This search goes through 11 crystals of two elements to find one with a minimum direct gap of 3.92 eV, within 0.20 eV. The minimum direct gap is calculated with PBE+D3(BJ) in VASP, one candidate at a time. As a preparation step, all crystal structures were relaxed with PBE. The mean atomic mass of each candidate is already known, as listed in the table below.

| candidate | structure | mean atomic mass (u) |
|---|---|---|
| CaO | rock salt | 28.0 |
| Sr2Si | Pnma | 67.8 |
| AlCl3 | ReO3 type | 33.3 |
| SiO2 | P4_12_12 | 20.0 |
| Si3N4 | P6_3/m | 20.0 |
| In2S3 | R-3c | 65.2 |
| SnO2 | C222_1 | 50.2 |
| Mg3P2 | Ia-3 | 27.0 |
| GeO2 | P3_121 | 34.9 |
| SnO2 | rutile | 50.2 |
| KF | rock salt | 29.0 |

Since earlier results for crystals of two elements show that a higher mean atomic mass mostly comes with a smaller minimum direct gap, the mean atomic mass gives us a hint about where to look. We begin with GeO2. Its calculated minimum direct gap is 3.12 eV. That falls short, so the next candidate is CaO, with a lower mean atomic mass of 28.0 u. Its result is 4.03 eV. The result for CaO is 4.03 eV, close enough to 3.92 eV, so the search ends after two runs.